This search targets an entropy at 298 K of 53.61 J/(K·mol of atoms), within 0.60 J/(K·mol of atoms), for Ca (fcc), varying the share of Ca replaced by Sr. All runs use PET-OMAD-S in UPET 0.3.1. Runs can be performed at 0, 25, 50, 75 and 100 %, and at no other setting.

Run 1 is made at 75 % and gives 50.61 J/(K·mol of atoms). Too low so far. The direction cannot be inferred from a single run, so the next run is at 50 %, with a result of 47.66 J/(K·mol of atoms). The last change moved away from the target. The next run is therefore made at 100 %, in the opposite direction, and gives 53.64 J/(K·mol of atoms). The deviation from the target is within the tolerance. The search therefore ends.